### Adjusting share of Te replaced by S to reach a chosen volume per atom in HgTe (zinc blende)

I wanted to find the share of Te replaced by S at which the volume per atom of HgTe (zinc blende) reaches 30.584 Å³, within 0.500 Å³, using r2SCAN calculations in VASP 6.6.1. Calculations can be carried out at 0, 25, 50, 75 and 100 % and at no other setting.

The first run, at 25 %, gave 33.075 Å³.

The value is above the target. To find the direction, I tried 50 %, which gave 30.678 Å³. The result lies within the tolerance of the target, so no further runs are needed.